At what strain along [100] under uniaxial stress does Pb4TeSeS2 (C2/m) reach a volume per atom of 29.53 Å³, within 0.01 Å³? Calculations with PET-MAD-S 1.6 in UPET 0.3.1 can answer that, as follows. Only the following settings can be run: 0, +1.2, +2.4 and +3.6 %.

The first run, at +2.4 %, gives 29.62 Å³.

So far the result is too high, and because stretching a crystal usually gives it more volume, the search moves to +1.2 %. That run gives 29.53 Å³.

That counts as a match for the target, and the search is finished after two runs.